### Finding the pressure that gives MgZn (CsCl type) a chosen volume per atom

This section searches for the pressure that gives MgZn (CsCl type) a volume per atom of 15.6 Å³, within 0.1 Å³, using r2SCAN in VASP 6.6.1. Calculations are available only at the following settings: 0, 2.5, 5 and 7.5 GPa.

A first run at 0 GPa yields 17.3 Å³.

The current value is too high. Since pressure lowers the volume per atom, the next setting has to lie on the side that corrects this, which is 5 GPa. It gives 16.0 Å³.

A straight line through the last two runs reaches the target at about 6.5 GPa. The nearest setting available is 7.5 GPa, which gives 15.6 Å³.

That is close enough to 15.6 Å³ to fall within the tolerance, and the search stops after three runs.